We're looking among 9 crystals of space group P4/mmm for one with a net spin moment per atom of 1.95 μB, give or take 0.07 μB. Each candidate is calculated with r2SCAN in the unnamed code, one after the other. One thing to keep in mind: the structures were relaxed beforehand with a different method, PBE. The table below lists the density of states at the Fermi level for every candidate, taken from earlier calculations.

| candidate | DOS at the Fermi level (states/eV per atom) |
|---|---|
| AlGaFe2 | 1.02 |
| Fe5Co2Ni3 | 0.82 |
| Fe5Co2Pd3 | 0.45 |
| Mn6AlAuC2 | 0.55 |
| FeCoNi2 | 0.62 |
| FeCoPd2 | 0.45 |
| RbYV2O6 | 0.28 |
| Sr2ZrVO6 | 0.20 |
| RbYCr2O6 | 0.20 |

Earlier results for crystals of space group P4/mmm show that those with a higher density of states at the Fermi level mostly have a larger net spin moment per atom. That gives us a way to choose the next candidate. For the first run we take FeCoPd2 and get 1.49 μB. The value is below the target, so we move to FeCoNi2, with its higher density of states at the Fermi level of 0.62 states/eV per atom. It gives 1.52 μB. Too low. We go to a higher density of states at the Fermi level and take Fe5Co2Ni3, whose density of states at the Fermi level is 0.82 states/eV per atom. That gives 1.97 μB. Since the result is within the tolerance of the target value, this is the crystal we wanted.